Locating a crystal with a chosen c-axis Drude plasma energy among crystals of space group P3m1

Aim of this experiment: find, among 15 crystals of space group P3m1, one with a c-axis Drude plasma energy of 3.73 eV (tolerance 0.20 eV). Method: r2SCAN in the unnamed code, one candidate after the other.

Earlier calculations already give the Fermi velocity for every candidate. These values are collected in the following table.

```
candidate	mean Fermi velocity (×10⁵ m/s)
TiWC	2.3
NbVC	2.6
CuPtIrRu	4.2
Al2CuAu	8.9
NiCuRu2	3.3
InAgAuPd	9.2
Cu2AuSn	9.4
AlWN2	2.4
ZrWN	6.3
InCuPd2	6.2
NbVCO	3.4
TiTaSi	3.9
AlRu	3.8
TaNbN	6.3
ZrWSi	4.1
```

For crystals of space group P3m1, earlier results indicate that the c-axis Drude plasma energy is mostly higher when the Fermi velocity is higher. The next candidate is chosen with this in mind.

We begin with TaNbN. Result: 6.86 eV.

That is too high, so a crystal with a lower Fermi velocity is next: AlWN2, with a Fermi velocity of 2.4 ×10⁵ m/s. It gives 3.78 eV.

Hence this crystal is the one we set out to find, and the search ends.